A search was made for the share of Al replaced by Pb at which the maximum gap near the Fermi level of LaAlO3 (R-3c) equals 2.55 eV to within 0.10 eV, using r2SCAN as implemented in VASP 6.6.1. Calculations are available only at 0, 7.14, 12.5 and 25 %, so the search is confined to these settings.

The search begins at 0 %, where the value is 4.38 eV.

With the first run placed at one end of the range of settings and its result too high, the remaining candidates all lay on one side, and the following run, at 7.14 %, gave 2.79 eV.

A further step in the same direction, to 12.5 %, yields 2.54 eV.

That result falls within the tolerance, which brought the search to an end.

By interpolation, the value would equal 2.55 eV precisely at approximately 12.29 %.

All runs mentioned in the preceding account are summarized below in their original order.

\begin{tabular}{lr}
\hline
share replaced (\%) & max. gap near the Fermi level (eV) \\
\hline
0 & 4.38 \\
7.14 & 2.79 \\
12.5 & 2.54 \\
\hline
\end{tabular}